We are looking among 14 films that contain zinc for one with a surface energy of 1.026 J/m², give or take 0.060 J/m². Each candidate is calculated separately with LDA in CP2K. Earlier calculations provide the mean nearest-neighbour distance for every candidate, listed in the following table.

```
candidate           crystal structure    film  mean nearest-neighbour distance (Å)
Zn3Hg2SeS4(010)                  Imm2   4.0 Å                                 2.29
CaZnBiF(100)                   P4/nmm   4.2 Å                                 2.40
ZnCd4Se2S3(100)                  Imm2   4.1 Å                                 2.39
Zn2TeSe(11-20)                   P3m1   6.2 Å                                 2.42
ZnCo2Ge(110)                  Heusler   6.0 Å                                 2.38
ZnCoAsBr(11-20)                   R3m   3.5 Å                                 2.33
MgZn2CdO4(010)                   Amm2  11.8 Å                                 1.93
Zn2SeS(11-20)                     R3m   3.9 Å                                 2.26
ZnO(110)                  zinc blende   6.4 Å                                 1.89
ZnTe(110)                 zinc blende   4.3 Å                                 2.54
ZnS(10-10)                   wurtzite  13.1 Å                                 2.26
HgZnTe2(11-20)                    R3m   8.9 Å                                 2.63
Zn3Cd2Se2S3(11-20)                R3m   7.9 Å                                 2.33
MgZnO2(110)                    P4/mmm   8.6 Å                                 2.10
```

We can use what is known for films that contain zinc. In earlier results, those with a larger mean nearest-neighbour distance mostly had a lower surface energy, so that is how we pick.

We start with ZnCd4Se2S3(100): 0.421 J/m². Since that is too low, we choose ZnS(10-10), with a smaller mean nearest-neighbour distance of 2.26 Å, and obtain 0.602 J/m². A linear estimate through the last two points suggests a mean nearest-neighbour distance near 1.96 Å. MgZn2CdO4(010), with 1.93 Å, is the nearest candidate left, and it gives 2.666 J/m². Too high, which points to a larger mean nearest-neighbour distance. MgZnO2(110), at 2.10 Å, gives 1.046 J/m². The search stops with this crystal, since it is the one we were looking for.